At what biaxial strain in the (100) plane does the density of GaCuSeS (Cc) come to 4.784 g/cm³, within 0.020 g/cm³? This is settled by calculations with VASP 6.6.1 using PBE. Because runs can be performed only at -2.4, -1.2, 0, +1.2 and +2.4 %, the discussion that follows is confined to these settings.

The opening run is made at 0 % and returns 4.861 g/cm³. The result so far was too high, and since stretching a crystal usually lowers its density, the next run used +1.2 %, which gave 4.782 g/cm³. The result is therefore close enough to the target, and the search concluded after two runs. Exactly 4.784 g/cm³ would, by interpolation between the runs, be attained near +1.17 %.